Strain along [100] under uniaxial stress needed for the target density of LaAsTe3 (P2_1/m)

This report tracks a search for the strain along [100] under uniaxial stress that brings the density of LaAsTe3 (P2_1/m) to 6.402 g/cm³ within 0.009 g/cm³, using PBE in VASP. Calculations can be run at -1.5, 0, +1.5 and +3 % and at no other settings.

The first run, at +1.5 %, gives 6.290 g/cm³. The value so far is too low. Since stretching a crystal usually lowers its density, the next run used 0 %, which gave 6.348 g/cm³. A linear estimate from the last two runs puts the target near −1.4 %. We run at −1.5 %, the closest available setting, and get 6.403 g/cm³. The target, 6.402 g/cm³, is met within tolerance. Search complete.

The table lists every run above in the order it was made.

| strain (%) | density (g/cm³) |
|---|---|
| 1.5 | 6.290 |
| 0 | 6.348 |
| −1.5 | 6.403 |